Our question is which of 12 crystals that contain antimony has a density equal to 7.0 g/cm³, within a tolerance of 0.1 g/cm³. We answer it by calculating one candidate at a time, with rev-vdW-DF2 in VASP 6.6.1.

The table below gives the mean atomic mass of each candidate, which is known in advance.

<table>
<tr><th>candidate</th><th>structure</th><th>mean atomic mass (u)</th></tr>
<tr><td>CuGeSb2Se5</td><td>P3m1</td><td>86</td></tr>
<tr><td>GeSb2Te4</td><td>I-4m2</td><td>118</td></tr>
<tr><td>AuGe2SbTe5</td><td>P3m1</td><td>122</td></tr>
<tr><td>Al2Ga2Sb3P</td><td>Cmm2</td><td>74</td></tr>
<tr><td>Bi2Sb2Te5Se</td><td>Pm</td><td>138</td></tr>
<tr><td>Ge3Sb2O9</td><td>P6_3/m</td><td>43</td></tr>
<tr><td>Ni2Sb2Se3S3</td><td>R3</td><td>69</td></tr>
<tr><td>Ge3Sb2Te4Se2</td><td>R3m</td><td>103</td></tr>
<tr><td>Pt2SnSb2Te6</td><td>R3m</td><td>138</td></tr>
<tr><td>Bi3SbTe6</td><td>R3m</td><td>151</td></tr>
<tr><td>Ge2BiSb3Se8</td><td>R3m</td><td>97</td></tr>
<tr><td>SiSbI</td><td>P3m1</td><td>92</td></tr>
</table>

To choose among the candidates, we can draw on earlier results for crystals that contain antimony. In these, crystals with a higher mean atomic mass mostly have a higher density. We begin with GeSb2Te4. Its density comes out as 6.2 g/cm³. The result falls short of the target. Following the rule of thumb, we move to a higher mean atomic mass and calculate Bi2Sb2Te5Se, whose mean atomic mass is 138 u. The result is 7.0 g/cm³. This crystal meets the target within the tolerance, which concludes the search.